## Screening crystals that contain tin for a specified net spin moment per atom

Among 10 crystals that contain tin, we seek a net spin moment per atom of 0.625 μB, allowing a deviation of 0.050 μB. Calculations with r2SCAN in GPAW proceed one candidate at a time. Previous calculations provide the mean nearest-neighbour distance of all candidates, and the following table summarizes them.

| candidate | structure | mean nearest-neighbour distance (Å) |
|---|---|---|
| MnCo2Sn | Heusler | 2.58 |
| MnPtSn | P4_2/mmc | 2.71 |
| TiCo2SnO6 | R3 | 1.97 |
| NiSnO3 | R-3 | 2.03 |
| MnCu2SnSe4 | I-42m | 2.46 |
| FeSn2 | I4/mcm | 2.76 |
| TiCo2Sn | Heusler | 2.62 |
| FeCu2SnS4 | I-42m | 2.32 |
| FeCu2SnS4 | Fmm2 | 2.32 |
| CoCu2SnSe4 | I-42m | 2.43 |

The choice of candidates draws on earlier results for crystals that contain tin: within this group, a larger net spin moment per atom mostly accompanies a larger mean nearest-neighbour distance.

For FeCu2SnS4 (I-42m), our first candidate, the calculation yields 0.500 μB.

The value lies below the target. We therefore choose CoCu2SnSe4, with a larger mean nearest-neighbour distance of 2.43 Å, and obtain 0.373 μB.

The result for CoCu2SnSe4 moves away from the target, against the rule of thumb, so the mean nearest-neighbour distance is not all that counts. We continue the search. Since the result falls short of the target, the next candidate has a larger mean nearest-neighbour distance. We take MnCo2Sn (2.58 Å) and find 1.298 μB.

Drawing a straight line through the two latest results, we expect the target at a mean nearest-neighbour distance of roughly 2.47 Å. MnCu2SnSe4, with 2.46 Å, lies nearest among the rest. It yields 0.619 μB.

This crystal matches the target 0.625 μB and ends the search after four runs.